# A prescribed volume per atom for Si5Ge5Sn2 (P3m1) and the strain along [11-20] under uniaxial stress required to reach it

Calculations with MACE-MPA-0, performed with MACE 0.3.16, are used to establish at which strain along [11-20] under uniaxial stress the volume per atom of Si5Ge5Sn2 (P3m1) comes to 24.063 Å³ within 0.020 Å³. The settings open to calculation are restricted to 0, +1, +2 and +3 %.

The first run, at +1 %, gives 23.960 Å³. The value obtained so far is too low. Since stretching a crystal usually gives it more volume, the next run is made at +2 %, which gives 24.063 Å³. This value lies within the tolerance of the target, so the search is concluded after two runs.